Let's find which pressure brings the minimum direct gap of SiO2 (Fd-3m) to 5.48 eV, within 0.01 eV. The calculations use PBEsol in VASP 6.6.1. We can only run the calculation at a fixed set of settings, namely 0, 1.5, 3 and 4.5 GPa.

We start at 4.5 GPa and get 5.58 eV. So the opening run was at the edge of the range, and it gave too high a value. There is no room to go further out, which means every remaining candidate is on one side. We take 3 GPa next and get 5.55 eV. A linear estimate from the last two points puts the target near -0.5 GPa. So we go to 0 GPa, the closest available setting, and get 5.48 eV. This is close enough to the target of 5.48 eV, and we can stop.